## Finding the biaxial strain in the (0001) plane that gives SiSn2C (R3m) a wanted density

Using PBE in CP2K, the density of SiSn2C (R3m) is calculated at several values of the biaxial strain in the (0001) plane until it comes to 5.13 g/cm³, within 0.01 g/cm³. The calculations are limited to -1, -0.5, 0, +0.5 and +1 %, and no other settings are possible.

At 0 % the result is 5.17 g/cm³.

The value so far is too high. Since stretching a crystal usually lowers its density, the next setting should lie on the side that corrects this, so the next run uses +0.5 %. It gives 5.13 g/cm³. That is close enough to the target 5.13 g/cm³, and the search ends after two runs.